At which strain along [11-20] under uniaxial stress does the volume per atom of InAuO2 (R-3m) come to 14.75 Å³? The tolerance is 0.01 Å³. To answer this, I ran PBEsol calculations in CP2K. Results can be computed for -3, -2, -1 and 0 %, but not for any other setting.

At 0 %, the first run gives 14.89 Å³. So far the result is too high. Since stretching a crystal usually gives it more volume, the next setting should be −1 %. The run with −1 % gives 14.82 Å³.

The last two runs define a straight line. This line reaches the target at roughly −2.0 %. The run at the nearest setting, −2 %, gives 14.75 Å³. This value is close enough to 14.75 Å³. No further runs are needed.